Among 9 germanium-doped crystals that contain nitrogen, one with a change in volume per atom of 3.62 %, within 0.20 %, is to be found. Candidates are calculated one at a time with MACE-MPA-0 in MACE.

The candidates and their distance to the site's neighbours, taken from earlier calculations:

```
candidate,crystal structure,defect,mean distance to neighbours (Å)
Al2Ga3InN6,P3m1,"Ge-doped, cell of 36 atoms",2.36
ScAlN2,P3m1,"Ge-doped, cell of 36 atoms",2.44
Al2InN3,Cmc2_1,"Ge-doped, cell of 36 atoms",1.95
Al3BN4,Cmc2_1,"Ge-doped, cell of 64 atoms",1.88
ScN,zinc blende,"Ge-doped, cell of 32 atoms",2.53
Sc4GaN5,R-3m,"Ge-doped, cell of 40 atoms",2.12
Sc5InN6,Cmmm,"Ge-doped, cell of 24 atoms",2.48
ScGaN2,R-3m,"Ge-doped, cell of 28 atoms",2.12
Ga6SbAs3PN,Cm,"Ge-doped, cell of 48 atoms",2.43
```

Among germanium-doped crystals that contain nitrogen, a larger distance to the site's neighbours has mostly gone with a larger change in volume per atom in earlier results. The choice is guided by this.

A first calculation, for Ge-doped Ga6SbAs3PN, gives 0.06 %. Below target, so the next candidate has a larger distance to the site's neighbours: Ge-doped ScN at 2.53 Å, giving 3.61 %. With 3.61 %, Ge-doped ScN meets the target. This took two runs.